### Tuning the distance to the site's neighbours of HfTi3Si4 (Pm) by varying the share of Si replaced by Ge

For HfTi3Si4 (Pm), a distance to the site's neighbours of 2.640 Å is wanted, with a tolerance of 0.002 Å. The share of Si replaced by Ge is changed from run to run, and the distance to the site's neighbours is calculated each time with MACE-MPA-0 in MACE. Calculations can be run only at the following settings: 0, 6.25, 12.5 and 25 %.

To begin with, a calculation is made at 25 %. It gives 2.648 Å. A value that is too high was found at the first setting, which lies at the edge of the available range. All remaining candidates are on one side of it. 12.5 % is therefore chosen, and the result is 2.644 Å. The value has moved towards the target, but not far enough. So the setting is moved further in the same direction, to 0 %, where 2.602 Å is obtained.

The target is enclosed by the results at 0 % and 12.5 %. For this reason 6.25 %, between them, is tried next. It gives 2.639 Å. This is within the tolerance, so the search is complete. For exactly 2.640 Å, a setting of about 7.50 % would be needed, if the runs are interpolated.